The task is to find the share of Ge replaced by Sn that gives Ge (diamond) a density of 5.51 g/cm³, to within 0.02 g/cm³. The runs use PBEsol in SIESTA. Calculations are available only at the following settings: 0, 25, 50, 75 and 100 %.

The search begins at 25 %, with a result of 5.31 g/cm³.
The value is below the target, but the direction is not yet known, so we try 0 %. This gives 5.13 g/cm³.
From the last two runs, a linear estimate gives about 53 %. The closest available setting, 50 %, yields 5.44 g/cm³.
Moving further in the same direction, to 75 %, gives 5.51 g/cm³.
Here the result meets the tolerance, and the search ends.

For reference, the runs are repeated below in the sequence in which they were performed.

| share replaced (%) | density (g/cm³) |
|---|---|
| 25 | 5.31 |
| 0 | 5.13 |
| 50 | 5.44 |
| 75 | 5.51 |